To find where the band gap of LiZnP (half-Heusler) equals 1.08 eV within 0.01 eV, we vary the biaxial strain in the (111) plane and calculate each setting with PBEsol+D3 in SIESTA. We compute this quantity only at -3, -2, -1 and 0 %.

Starting at −3 %, we obtain a value of 0.92 eV. Because the first run sits at an extreme setting and its value falls short of the target, every remaining candidate lies on one side. The next run uses −2 % and yields 1.01 eV. The straight line through the two most recent points crosses the target at roughly −1.2 %. Running at −1 %, as close as the settings allow, gives 1.08 eV. With this value inside the tolerance around the target of 1.08 eV, the search concludes.